The search seeks, among 11 lutetium-doped crystals, one with a change in volume per atom of 1.574 % to within 0.200 %, calculating each candidate in turn with r2SCAN+D3(BJ) in the unnamed plane-wave code. Earlier calculations give the following distances to the site's neighbours for the candidates.

```
candidate  crystal structure                      defect  mean distance to neighbours (Å)
SnS2                  P6_3mc  Lu-doped, cell of 24 atoms                            2.640
ZrSO                  P4/nmm  Lu-doped, cell of 24 atoms                            2.252
InSe                     R3m  Lu-doped, cell of 28 atoms                            2.751
PtSe2              CdI2 type  Lu-doped, cell of 27 atoms                            2.731
SnO                   P4/nmm  Lu-doped, cell of 32 atoms                            2.160
HfNb3O6                  R-3  Lu-doped, cell of 40 atoms                            2.179
WSe2                P6_3/mmc  Lu-doped, cell of 24 atoms                            2.667
Hf2TeSeS2               P3m1  Lu-doped, cell of 24 atoms                            2.697
CdS                 wurtzite  Lu-doped, cell of 36 atoms                            2.546
Hf2SeS3                 P3m1  Lu-doped, cell of 24 atoms                            2.629
La2O3                   Ia-3  Lu-doped, cell of 40 atoms                            2.279
```

For lutetium-doped crystals, earlier results indicate that the change in volume per atom mostly rises with the distance to the site's neighbours: a larger distance to the site's neighbours usually means a larger change in volume per atom. This informs the selection.

The first calculation, of Lu-doped HfNb3O6, yields 0.603 %. To raise the result, Lu-doped ZrSO, with a larger distance to the site's neighbours of 2.252 Å, is calculated next: 1.147 %. From the last two results, a linear estimate gives a distance to the site's neighbours of about 2.309 Å. The closest candidate left is Lu-doped La2O3 (2.279 Å), which gives -1.679 %. Lu-doped La2O3 moves the result away from the target, so more than distance to the site's neighbours matters. Since the value is too low, Lu-doped CdS follows, with its larger distance to the site's neighbours of 2.546 Å. The result is 1.640 %. This meets the target of 1.574 % within the tolerance, so the crystal is the one looked for.